Find which of 12 crystals that contain molybdenum has a transverse speed of sound within 0.100 km/s of 2.995 km/s. Each candidate is calculated in turn, using PBE in the unnamed plane-wave code. For reference, earlier calculations provide the volume per atom of every candidate:

```json
[
  {"candidate": "CsYWMoO8", "structure": "P3m1", "volume per atom (Å³)": 22.6},
  {"candidate": "Cs2MoCl6", "structure": "Fm-3m", "volume per atom (Å³)": 33.2},
  {"candidate": "HfMoCN", "structure": "P-3m1", "volume per atom (Å³)": 11.5},
  {"candidate": "NbWMo2", "structure": "Cmm2", "volume per atom (Å³)": 16.4},
  {"candidate": "HfTiMo2C4", "structure": "C2/m", "volume per atom (Å³)": 10.8},
  {"candidate": "Li2CuMo2O8", "structure": "P-1", "volume per atom (Å³)": 11.4},
  {"candidate": "K2IrMoO6", "structure": "P4/mmm", "volume per atom (Å³)": 12.3},
  {"candidate": "WMo2O9", "structure": "Cmmm", "volume per atom (Å³)": 15.2},
  {"candidate": "Mo2P3F3", "structure": "Cmmm", "volume per atom (Å³)": 20.7},
  {"candidate": "Hf2TiMo", "structure": "Heusler", "volume per atom (Å³)": 19.2},
  {"candidate": "MoO3", "structure": "P6/mmm", "volume per atom (Å³)": 15.2},
  {"candidate": "TiNbMo2", "structure": "Heusler", "volume per atom (Å³)": 16.3}
]
```

For crystals that contain molybdenum, earlier results show the transverse speed of sound is mostly lower where the volume per atom is larger. That points the way.

The first candidate is CsYWMoO8. Its transverse speed of sound comes out at 1.767 km/s.

The value is too low. Moving to a smaller volume per atom, NbWMo2 (16.4 Å³) gives 3.037 km/s.

This crystal therefore meets the requirement, which ends the search.